Films that contain indium: selection by ionisation energy

Which of 9 films that contain indium has an ionisation energy of 6.70 eV, within 0.02 eV? To answer this, the ionisation energy is computed with PBE+rVV10L, using VASP, for one candidate at a time. Structural relaxation was done separately, with PBEsol, before the properties were calculated. The following table summarizes the band gap of the candidates, as obtained in earlier calculations.

| candidate | crystal structure | film | band gap (eV) |
|---|---|---|---|
| ScAlIn2N4(010) | – | 8 Å, N at the surface | 1.167 |
| Sc5Al5In10Sb4N16(010) | – | 8 Å, Sb at the surface | 0.909 |
| AlGaInAs3(100) | Imm2 | 8.2 Å | 0.934 |
| ScGa2InO6(10-10) | P-3m1 | 5.7 Å | 2.119 |
| InAlN2(110) | I-42d | 10.0 Å | 0.993 |
| YIn2N3(010) | Immm | 4.8 Å | 0.488 |
| InP(10-10) | wurtzite | 14.4 Å | 0.958 |
| InN(11-20) | wurtzite | 7.1 Å | 0.524 |
| LiInO2(100) | I4_1/amd | 6.5 Å | 1.850 |

In earlier results for films that contain indium, those with a larger band gap mostly had a higher ionisation energy. The search relies on this trend when choosing candidates. Starting with YIn2N3(010), the search obtains an ionisation energy of 4.08 eV. Because the last result is too low, the search moves to a crystal with a larger band gap, namely ScGa2InO6(10-10) (2.119 eV). The result is 6.69 eV. This is close enough to the target of 6.70 eV, and the search among the crystals ends here.